This part of the data set asks which of 12 crystals of two elements has a maximum zone-centre phonon frequency without LO shift of 193.97 cm⁻¹, within 20.00 cm⁻¹. The maximum zone-centre phonon frequency without LO shift is calculated for one candidate at a time with CHGNet 0.3.0 in the chgnet package. For every candidate, the mean atomic mass is already known. It is given in the following table.

| candidate | structure | mean atomic mass (u) |
|---|---|---|
| Si3C | R3m | 24.1 |
| NbS | NiAs type | 62.5 |
| Si5Ge | P-3m1 | 35.5 |
| HfSi2 | Fddd | 78.2 |
| MgS | P6_3mc | 28.2 |
| Cu3Pt | Cu3Au type | 96.4 |
| Si3Ge | R3m | 39.2 |
| ZnIn | WC type | 90.1 |
| TiSi | Pnma | 38.0 |
| AlB2 | P6/mmm | 16.2 |
| Ni3Ge | Cu3Au type | 62.2 |
| ZnS | P6_3mc | 48.7 |

Among crystals of two elements, earlier results suggest that the maximum zone-centre phonon frequency without LO shift mostly falls as the mean atomic mass rises. The search uses this to choose the next candidate. For the first candidate, ZnS, the calculation gives 275.47 cm⁻¹. The last result is too high, so a crystal with a higher mean atomic mass is next: Ni3Ge, whose mean atomic mass is 62.2 u. It gives 198.59 cm⁻¹. This crystal fits the search, and no further candidates are needed.